## A crystal of specified electron affinity from films that contain arsenic

Target: an electron affinity of 3.85 eV within 0.04 eV, among 8 films that contain arsenic. Each candidate is calculated in turn with PBE in Quantum ESPRESSO 7.5.

The table lists the band gap of each candidate, as obtained in earlier calculations.

<table>
<tr><th>candidate</th><th>crystal structure</th><th>film</th><th>band gap (eV)</th></tr>
<tr><td>Al2Ga2SbAs3(11-20)</td><td>R3m</td><td>6.2 Å</td><td>0.28</td></tr>
<tr><td>Ga3SbAsP(010)</td><td>Cm</td><td>6.2 Å</td><td>0.30</td></tr>
<tr><td>Ga5SbAs4(11-20)</td><td>R3m</td><td>4.1 Å</td><td>1.36</td></tr>
<tr><td>AlGa2AsP2(11-20)</td><td>P3m1</td><td>4.0 Å</td><td>1.93</td></tr>
<tr><td>AlIn4As2P3(11-20)</td><td>R3m</td><td>8.4 Å</td><td>1.21</td></tr>
<tr><td>BeSnAs2(11-20)</td><td>R3m</td><td>4.0 Å</td><td>0.82</td></tr>
<tr><td>InAs(10-10)</td><td>wurtzite</td><td>11.3 Å</td><td>0.52</td></tr>
<tr><td>GaInSbAs(100)</td><td>Pmm2</td><td>15.3 Å</td><td>0.29</td></tr>
</table>

Among films that contain arsenic, those with a larger band gap have mostly had a smaller electron affinity in earlier results, and the choice of candidates follows this.

First candidate: InAs(10-10), giving 4.35 eV. Too high, hence a larger band gap. AlIn4As2P3(11-20), at 1.21 eV, gives 4.00 eV. A straight line through the last two results puts the target at a band gap of about 1.51 eV. Of those left, Ga5SbAs4(11-20) comes nearest (1.36 eV) and gives 3.78 eV. Search ended without a match after three runs. From the results and the search rule, the wanted crystal should have a band gap between 1.21 eV and 1.36 eV, but no untried candidate falls in that range. Closest result: Ga5SbAs4(11-20), at 3.78 eV.